# Finding the strain along [001] under uniaxial stress that gives BaSrHfTiO6 (Pmmm) a chosen uniaxial stress

Suppose we need the uniaxial stress of BaSrHfTiO6 (Pmmm) to be 2.1 GPa, within 0.4 GPa. We find the strain along [001] under uniaxial stress that achieves this by calculating with PBEsol in SIESTA 5.4.2 at one setting after another. Runs were not possible at arbitrary settings. We could use -1.5, -0.75, +0.75 and +1.5 % and no others.

At +1.5 %, the starting point, the calculation yields 4.2 GPa. The result so far is too high. Since more stretching needs more tensile stress, the next setting should lie on the side that corrects this, so we ran -0.75 %, which gave -2.1 GPa.

A linear estimate from the last two runs puts the target at roughly +0.75 %. The nearest setting available is +0.75 %, and the run there yields 2.1 GPa. The value is within the tolerance, which completes the search after three runs.

The table below lists every run described above, in the order in which it was made.

| strain (%) | uniaxial stress (GPa) |
|---|---|
| 1.5 | 4.2 |
| -0.75 | -2.1 |
| 0.75 | 2.1 |